Target mean nearest-neighbour distance for Ti4Cu3Ag (Amm2): search over biaxial strain in the (001) plane

Task: find the biaxial strain in the (001) plane at which the mean nearest-neighbour distance of Ti4Cu3Ag (Amm2) reaches 2.6262 Å, within 0.0010 Å. Each run calculates the mean nearest-neighbour distance with PBE in SIESTA. Each run must use one of the following settings: -1, 0, +1 and +2 %.

At +1 %, the first calculation gives 2.6445 Å. With the value too high, the search moves toward 0 % because stretching a crystal usually moves its atoms apart. That run gives 2.6340 Å. A straight line through the last two runs reaches the target at about -0.7 %. The nearest available setting, -1 %, gives 2.6265 Å. This is within the tolerance, so the search ends.